## Finding the share of Ni replaced by Al that gives Ni (fcc) a target density of states near the Fermi level

The aim is to find the share of Ni replaced by Al at which Ni (fcc) has a density of states near the Fermi level of 0.461 states/eV per atom, to within 0.030 states/eV per atom. Calculations use PBE in VASP 6.6.1. Calculations can be done at 0, 25, 75 and 100 % only.

First run: 100 %, giving 0.404 states/eV per atom. The search started at an end of the range. That result is too low. The remaining settings all lie on one side. We run 25 % next and obtain 0.862 states/eV per atom.

Between 25 % and 100 % the result crosses the target. At 75 % it is 0.482 states/eV per atom. That is close enough to 0.461 states/eV per atom. No further runs are needed. The exact target of 0.461 states/eV per atom lies at about 81.7 %, by interpolation between runs.